Strain along [001] under uniaxial stress as a control on the effective electron mass of BrF3 (Cmc2_1)

Using LDA in GPAW, we searched for the strain along [001] under uniaxial stress giving an effective electron mass of 1.405 mₑ for BrF3 (Cmc2_1), to within 0.007 mₑ. The geometries used here came from an earlier relaxation with r2SCAN+D3(BJ). The search was limited to the settings for which runs were possible, namely 0, +1, +2 and +3 %.

Starting at +2 %, we obtained 1.449 mₑ. The result exceeded the target. To find the direction, a second run followed at +3 %, which gave 1.509 mₑ. A linear estimate from the last two runs put the target near +1.3 %, so we ran at +1 %, the closest setting available. It gave 1.401 mₑ. The value was within the tolerance, which ended the search.